# Which of the films that contain tellurium has the required ionisation energy?

Worked exercise: from a list of 13 films that contain tellurium, identify one with an ionisation energy of 5.37 eV, give or take 0.04 eV. The calculations use PBEsol in CP2K and are done one by one. Before these calculations were made, each structure was relaxed using r2SCAN. From earlier calculations, the band gap of each candidate is already known, as listed below.

```
candidate	crystal structure	film	band gap (eV)
ZnCd2Hg3Te3S3(010)	Cm	13.0 Å	0.5
CdTe(10-10)	wurtzite	4.0 Å	1.8
HfTe2(001)	Fd-3m	5.6 Å	0.5
Zn3TeSeS(100)	Imm2	6.1 Å	1.4
SnPbTeSe(11-20)	R3m	8.8 Å	0.8
Bi2TeO2(101)	I4/mmm	7.6 Å	0.9
Ge2Sb2Te5(010)	Cm	12.0 Å	0.5
MgZnTe2(11-20)	P3m1	6.6 Å	2.3
BaMo3Te3(0001)	P6_3/m	4.6 Å	0.9
CdPb4Te5(110)	I4/m	21.2 Å	0.4
BaTeO3(001)	P2_1/m	6.8 Å	3.6
MgCdTe2(11-20)	R3m	6.9 Å	1.9
Pb6Te5Se(10-10)	P-3m1	11.7 Å	0.5
```

We are guided by earlier results for films that contain tellurium: within this group, a larger band gap mostly goes with a higher ionisation energy. Starting with SnPbTeSe(11-20), the calculation gives 4.58 eV. Since the value is too low, we choose MgZnTe2(11-20), with a larger band gap of 2.3 eV, and obtain 5.61 eV. From a linear estimate, a band gap of about 2.0 eV should hit the target. Of the remaining crystals, MgCdTe2(11-20) is closest at 1.9 eV, and its result is 5.49 eV. The straight line through the last pair of results reaches the target at a band gap of about 1.5 eV. We therefore take Zn3TeSeS(100), whose band gap is 1.4 eV, and find 5.23 eV. A straight line through the last two results puts the target at a band gap of about 1.7 eV. Of the candidates left, CdTe(10-10) (1.8 eV) comes nearest, and it gives 5.39 eV. This is the crystal we were looking for, so the search ends here.